Finding the share of Li replaced by Na that gives Li3TaSe3S (R3m) the wanted volume per atom

Using r2SCAN in the unnamed plane-wave code, we looked for the share of Li replaced by Na at which the volume per atom of Li3TaSe3S (R3m) comes to 41.68 Å³, allowing a deviation of 1.00 Å³. The available runs are restricted to 0, 33.3, 66.7 and 100 %, and intermediate settings were not computed.

The first run, at 100 %, gives 44.05 Å³.

With the first run at an extreme setting giving too high a value, there was only one way to go, and 66.7 % was run next, giving 38.80 Å³. The search ends without a match. The settings 66.7 % and 100 % are neighbours, and the target of 41.68 Å³ falls between their results, yet both miss the tolerance. The closest result, 44.05 Å³, comes from 100 %. Interpolating linearly between the two suggests about 85 %.